Which of 15 crystals of two elements has a Debye temperature of 298.3 K, within 20.0 K? Candidates are calculated one by one with r2SCAN in VASP.

Mean atomic mass is already known for all candidates:

```
candidate     structure  mean atomic mass (u)
Mg2Pd      antifluorite                  51.7
AlPt               R-3m                 111.0
FeS2               Pnnm                  40.0
TaCo3        Cu3Au type                  89.4
BeSe        zinc blende                  44.0
CoSi               C2/m                  43.5
La3Mg        Cu3Au type                 110.3
Cd3Mo        Cu3Au type                 108.3
AlNi             P4/mmm                  42.8
ScN         zinc blende                  29.5
ScP           rock salt                  38.0
RbF           rock salt                  52.2
MoP           NiAs type                  63.5
NiCu2          fluorite                  61.9
Si3Ge5            P-43m                  55.9
```

Among crystals of two elements, earlier results link a higher mean atomic mass to a lower Debye temperature in most cases. The search uses this to pick the next candidate. First candidate: BeSe. Debye temperature: 464.8 K. This is too high, so a crystal with a higher mean atomic mass comes next: MoP, whose mean atomic mass is 63.5 u. It gives 629.1 K. The result for MoP moved away from the target, against the rule of thumb. Mean atomic mass is not all that counts. Result too high. Next candidate AlPt, mean atomic mass 111.0 u, higher than before. Result 305.6 K. Match found after three runs: this is the crystal that was sought.